## Films with (11-20) faces that contain antimony: selection by ionisation energy

Which of 8 films with (11-20) faces that contain antimony has an ionisation energy of 4.93 eV, within 0.09 eV? To answer this, the ionisation energy is calculated for one candidate at a time with LDA in CP2K 2026.2. The calculations start from structures previously relaxed with r2SCAN.

Earlier calculations give the band gap of each candidate, as listed below.

<table>
<tr><th>candidate</th><th>crystal structure</th><th>film</th><th>band gap (eV)</th></tr>
<tr><td>RbSbF6(11-20)</td><td>R-3</td><td>11.6 Å</td><td>5.0</td></tr>
<tr><td>Ga5Sb2As2P(11-20)</td><td>R3m</td><td>4.1 Å</td><td>1.3</td></tr>
<tr><td>Al3Ga2Sb5(11-20)</td><td>R3m</td><td>8.7 Å</td><td>0.7</td></tr>
<tr><td>Ga3In2SbAs4(11-20)</td><td>R3m</td><td>4.2 Å</td><td>1.4</td></tr>
<tr><td>CdSiSbN(11-20)</td><td>P3m1</td><td>5.9 Å</td><td>0.8</td></tr>
<tr><td>CaZrNi2Sb2(11-20)</td><td>R3m</td><td>4.3 Å</td><td>0.4</td></tr>
<tr><td>GaInSb2(11-20)</td><td>R3m</td><td>4.5 Å</td><td>1.0</td></tr>
<tr><td>NaSbO3(11-20)</td><td>R-3</td><td>10.7 Å</td><td>2.0</td></tr>
</table>

Guided by earlier results for films with (11-20) faces that contain antimony, in which a larger band gap mostly came with a higher ionisation energy, the search picks its candidates accordingly.

For the first candidate, Ga3In2SbAs4(11-20), the ionisation energy comes out as 5.22 eV.

Since the result exceeds the target, the next candidate is Ga5Sb2As2P(11-20), with a smaller band gap of 1.3 eV. Its result is 5.24 eV.

With Ga5Sb2As2P(11-20), the value moves away from the target despite the rule of thumb, so the band gap cannot be all that counts. The search proceeds. A smaller band gap is needed after this high result, and GaInSb2(11-20), at 1.0 eV, is calculated next, giving 5.01 eV.

This crystal is therefore the one sought, and the search ends.